Dependence of the volume per atom of Sc3InB (Pm-3m) on share of In replaced by Sn

The question addressed was at what share of In replaced by Sn the volume per atom of Sc3InB (Pm-3m) would be 20.281 Å³, with a tolerance of 0.020 Å³. It was answered by a series of r2SCAN calculations in VASP. The calculations were restricted to 0, 33.3, 66.7 and 100 %, and no other settings were available.

The initial setting was 0 %, for which 20.592 Å³ was obtained. Because the opening run sat at an extreme of the range and its result exceeded the target, the search continued from the one side left open. Setting 33.3 % was tried next and yielded 20.425 Å³. A linear estimate from the last two runs placed the target near 62 %. The run was made at the closest available setting, 66.7 %, and gave 20.271 Å³. The value was within the tolerance, so the search concluded after three runs.

The table below lists each of these runs in the order in which it was performed.

<table>
<tr><th>share replaced (%)</th><th>volume per atom (Å³)</th></tr>
<tr><td>0</td><td>20.592</td></tr>
<tr><td>33.3</td><td>20.425</td></tr>
<tr><td>66.7</td><td>20.271</td></tr>
</table>